The question here is the pressure at which WMoS4 (P-6m2) attains a mean nearest-neighbour distance of 2.386 Å, within 0.001 Å, and it is answered by calculations with PBE+D3(BJ) in GPAW 26.7.0. Runs could be performed at 0, 1.5, 3 and 6 GPa and at no other settings.

Starting at 0 GPa, the value obtained is 2.403 Å. Here the value was too high, and pressure usually brings the atoms closer together. The next setting chosen on that basis was 1.5 GPa, giving 2.399 Å. The last two runs, joined by a straight line, point to about 6.4 GPa. The closest available setting, 6 GPa, gives 2.386 Å. That result is within the tolerance, and no further runs were needed.